Finding a specified maximum zone-centre phonon frequency without LO shift among crystals that contain lead

Which of 10 crystals that contain lead has a maximum zone-centre phonon frequency without LO shift of 747 cm⁻¹, within 20 cm⁻¹? We answer this by calculating one candidate at a time with SevenNet-l3i5 in SevenNet 0.13.0.

For each candidate, the bulk modulus is known from previous calculations, as listed here.

| candidate | bulk modulus (GPa) |
|---|---|
| TiMnPb2O6 (P4/mmm) | 154.5 |
| Si2Ge3Pb (I-4m2) | 67.2 |
| SrHf2PbO6 (Fm-3m) | 164.5 |
| SiGePb2O8 (Pmmm) | 150.7 |
| ZnSn2PbO4 (I4mm) | 36.2 |
| ZrSnPb2O6 (R3m) | 114.3 |
| CdPb5Se2S4 (C2/m) | 45.4 |
| HfNbPb2O6 (I4/m) | 155.4 |
| IrPb (P6/mmm) | 117.7 |
| Ba2HfPbO6 (I4/m) | 133.5 |

Previous results for crystals that contain lead suggest a rule we can use here: a higher bulk modulus mostly comes with a higher maximum zone-centre phonon frequency without LO shift. We pick candidates accordingly.

The first candidate is Si2Ge3Pb. Its maximum zone-centre phonon frequency without LO shift comes out as 348 cm⁻¹.

That is too low, so a crystal with a higher bulk modulus is next: SiGePb2O8, with a bulk modulus of 150.7 GPa. It gives 733 cm⁻¹.

This crystal is therefore the one we were looking for, and the search ends after two runs.